**Candidates among crystals of space group P4/mmm for a specified Fermi velocity**

The aim is to find, among 9 crystals of space group P4/mmm, a crystal with a Fermi velocity of 7.615 ×10⁵ m/s, to within 0.100 ×10⁵ m/s. Each candidate is calculated in turn with LDA in CP2K.

Earlier calculations give the volume per atom of each candidate:

```
candidate  volume per atom (Å³)
ZnSnTeSe                 24.109
CdSnTeSe                 26.080
MnGa                     12.410
HgGeTeSe                 24.134
HgSnTeSe                 26.172
GaInTe2                  26.639
ZnPbBi2                  26.190
ScAgO2                   13.115
ZnPbSeS                  21.476
```

For crystals of space group P4/mmm, earlier results show volume per atom and Fermi velocity mostly rising together: a larger volume per atom usually means a higher Fermi velocity. I pick candidates accordingly.

The search begins with MnGa, with a Fermi velocity of 5.371 ×10⁵ m/s.

Below the target, so the next candidate should have a larger volume per atom. ZnPbSeS, at 21.476 Å³, gives 7.671 ×10⁵ m/s.

It matches the target of 7.615 ×10⁵ m/s, and I stop after two runs.